Calculations with PBEsol in VASP 6.6.1 are used to find the biaxial strain in the (0001) plane at which the in-plane stress of LaYAl2O6 (R32) comes to -5.15 GPa, to within 1.00 GPa. Calculations are available only at -2.4, -1.2, +1.2 and +2.4 %.

Starting at +1.2 %, the calculation gives 5.38 GPa. So far the result is too high. It is known that more stretching needs more tensile stress. The search therefore moves to -2.4 %, and the result there is -12.20 GPa. A straight line through the two most recent results suggests the target near -1.0 %. The closest available setting is at -1.2 %, and there the value is -5.85 GPa. This is within the tolerance of the target, and the search ends here.